## Finding the pressure that gives GePb5C4 (R3m) a target volume per atom

Target: a volume per atom of 18.96 Å³ for GePb5C4 (R3m), within 0.06 Å³. I vary the pressure and calculate with LDA, using VASP. I have no settings other than 0, 1.5, 3 and 6 GPa to work with.

The first run, at 0 GPa, gives 20.21 Å³. I need to correct a value that is too high. Given that pressure lowers the volume per atom, the setting to try is 1.5 GPa. It yields 19.86 Å³. Drawing a straight line through the last two results, I expect the target at about 5.4 GPa. At 6 GPa, the nearest setting, the result is 18.97 Å³. That is within the tolerance, so I stop here.

I collect all runs in the table below, earliest first.

<table>
<tr><th>pressure (GPa)</th><th>volume per atom (Å³)</th></tr>
<tr><td>0</td><td>20.21</td></tr>
<tr><td>1.5</td><td>19.86</td></tr>
<tr><td>6</td><td>18.97</td></tr>
</table>